Search among crystals of two elements for a target extinction coefficient at 589 nm

To find which of 16 crystals of two elements reaches an extinction coefficient at 589 nm of 2.8 within 0.1, we ran r2SCAN calculations in VASP, one candidate at a time. The band gap of each candidate was already known from earlier calculations and is listed below.

<table>
<tr><th>candidate</th><th>structure</th><th>band gap (eV)</th></tr>
<tr><td>SiC</td><td>zinc blende</td><td>1.7</td></tr>
<tr><td>Ti5Si3</td><td>P6_3/mcm</td><td>0.0</td></tr>
<tr><td>MoGe2</td><td>P6_222</td><td>0.0</td></tr>
<tr><td>TaPt</td><td>CsCl type</td><td>0.0</td></tr>
<tr><td>InTe</td><td>rock salt</td><td>0.0</td></tr>
<tr><td>BAs</td><td>zinc blende</td><td>1.4</td></tr>
<tr><td>CdTe</td><td>P3_121</td><td>0.6</td></tr>
<tr><td>In2O3</td><td>R-3c</td><td>1.8</td></tr>
<tr><td>TiSe2</td><td>Pbcn</td><td>0.2</td></tr>
<tr><td>Nb3Si</td><td>Pm-3n</td><td>0.0</td></tr>
<tr><td>SiN2</td><td>Pa-3</td><td>5.8</td></tr>
<tr><td>SiO2</td><td>P3_221</td><td>6.6</td></tr>
<tr><td>Mg2Si</td><td>antifluorite</td><td>0.4</td></tr>
<tr><td>WO2</td><td>Pbca</td><td>0.0</td></tr>
<tr><td>TiS2</td><td>Fd-3m</td><td>0.0</td></tr>
<tr><td>PbO2</td><td>rutile</td><td>0.0</td></tr>
</table>

We used a trend from earlier results for crystals of two elements: those with a larger band gap mostly have a lower extinction coefficient at 589 nm.

1. The search began with BAs. Its extinction coefficient at 589 nm was 0.0.
2. The value was below the target. We moved to a smaller band gap and took Ti5Si3 (0.0 eV), which gave 3.5.
3. From a linear estimate through the last two results, the target lay near a band gap of 0.3 eV. Of the candidates left, TiSe2 came closest with 0.2 eV. It gave 2.7.

It was within the tolerance, so this crystal was the one sought and the search stopped.